This entry tracks the search for the share of P replaced by N that brings the lattice parameter c of AlGa2InP4 (P-42m) to 5.337 Å, within 0.040 Å, using r2SCAN calculations in VASP. Runs exist for 0, 25, 50 and 75 % and for no other settings.

A first calculation at 75 % comes out at 4.835 Å. At the end of the range, the first run gave a value that is too low. That leaves settings on one side only. Next is 50 %, which gives 5.092 Å. A straight line through the last two runs reaches the target at about 26 %. The nearest available setting is 25 %, which gives 5.328 Å. That is within the tolerance, so the search stops here.

All runs mentioned so far are collected below, in the order they were carried out.

| share replaced (%) | c (Å) |
|---|---|
| 75 | 4.835 |
| 50 | 5.092 |
| 25 | 5.328 |